This example asks at which share of S replaced by Se the lattice parameter a of Nb2PdS6 (single layer) equals 3.28 Å, to within 0.01 Å. We answer it by calculations in VASP with PBE. Calculations are available only at the following settings: 0, 16.7, 50, 83.3 and 100 %.

A first run at 83.3 % yields 3.37 Å. This lies above the target. To learn which way the value moves, we add a run at 100 %, and it gives 3.39 Å. Since the last step went the wrong way, we switch to the other side. At 16.7 % the result is 3.30 Å. We are closer now, though not yet there, so we go on in the same direction to 0 %. This gives 3.28 Å. The result lies within the tolerance, so no further runs are needed.